Calculations with PBE in VASP 6.6.1 were used to find at which biaxial strain in the (100) plane the mean nearest-neighbour distance of Al2InN3 (Cm) came to 1.9541 Å, within 0.0010 Å. The settings open to the runs were limited to -1.6, -0.8, 0, +0.8 and +1.6 %.

The starting point was 0 %, where the value came out as 1.9438 Å.

The value so far was too low. Since stretching a crystal usually moves its atoms apart, the next run used +1.6 %, which gave 1.9546 Å.

The result matched the target of 1.9541 Å within the tolerance, and no further runs were made.